## Which of the crystals of space group Cmm2 that contain oxygen has the wanted lattice parameter c?

Using GPAW 26.7.0 with LDA, candidates from 8 crystals of space group Cmm2 that contain oxygen are calculated one by one until the lattice parameter c matches 6.2128 Å within 0.0200 Å.

The mean atomic mass of each candidate is already known and is listed below:

| candidate | mean atomic mass (u) |
|---|---|
| SiGe2SnO8 | 35.00 |
| Hf2GeSnO8 | 56.36 |
| Zr2GeSnO8 | 41.81 |
| TiGeSn2O8 | 40.49 |
| SiGeSn2O8 | 38.84 |
| ZrSiGe2O8 | 32.71 |
| WSiGe2O8 | 40.43 |
| HfSiGe2O8 | 39.99 |

Earlier results for crystals of space group Cmm2 that contain oxygen show that those with a higher mean atomic mass mostly have a larger lattice parameter c, and this guides the choice.

We start with Zr2GeSnO8. Its lattice parameter c comes out as 6.2622 Å. The result is too high, so the search moves to a lower mean atomic mass. For HfSiGe2O8, with 39.99 u, the value is 5.8364 Å. The last two results, joined by a straight line, point to a mean atomic mass of about 41.60 u. Of those left, TiGeSn2O8 with 40.49 u is nearest. It yields 6.0908 Å. No untried candidate has a mean atomic mass between 40.49 u and 41.81 u, which is where the results so far and the search rule place the wanted crystal. With that, the search is over after three runs. The nearest value came from Zr2GeSnO8: 6.2622 Å.